For Tl2GeI3Cl3 (R3m), the biaxial strain in the (0001) plane is sought at which the density equals 5.385 g/cm³ to within 0.020 g/cm³. The runs use rev-vdW-DF2 in VASP 6.6.1. Calculations can be done at -1.5, 0, +1.5 and +3 % and at no other setting.

The search begins at 0 %, with a result of 5.495 g/cm³. It is known that stretching a crystal usually lowers its density. With the current value too high, the search continues at +3 %, which yields 5.269 g/cm³. A straight line through the last two runs reaches the target at about +1.5 %. The nearest setting available is +1.5 %, which gives 5.379 g/cm³. This agrees with 5.385 g/cm³ to within the tolerance, and the search is complete.